The pressure is sought at which GaAs (zinc blende) has a volume per atom of 20.73 Å³, with a tolerance of 0.10 Å³. Calculations with PBEsol in Quantum ESPRESSO 7.5 decide the question. The set of permitted settings is restricted to 0, 2, 4 and 8 GPa.

Run 1: at 0 GPa, result 22.72 Å³.

The setting 2 GPa is chosen next, since the value so far is too high and pressure lowers the volume per atom. The calculation at 2 GPa gives 22.10 Å³.

Assuming a straight line through the last two results, the target lies near 6.4 GPa. The run is made at the closest available setting, 8 GPa, and gives 20.67 Å³.

The tolerance is met, and no further runs are needed. The search took three runs.